We want to find the biaxial strain in the (001) plane that brings the minimum direct gap of LiInO2 (I4_1/amd) to 2.501 eV, within 0.006 eV. The minimum direct gap is calculated with PBEsol, using Quantum ESPRESSO 7.5. Only the settings -1, 0, +1 and +2 % can be used for the calculations.

The first run, at 0 %, gives 2.538 eV.

This is too high, and one run alone does not show which way to go, so a second run is made at -1 %. It gives 2.553 eV.

A straight line through the last two runs reaches the target at about +2.5 %. The nearest available setting is +2 %, which gives 2.428 eV.

With the target between the results at 0 % and +2 %, the run at +1 % comes next and gives 2.502 eV.

The value falls within the tolerance of the target, which completes the search in four runs.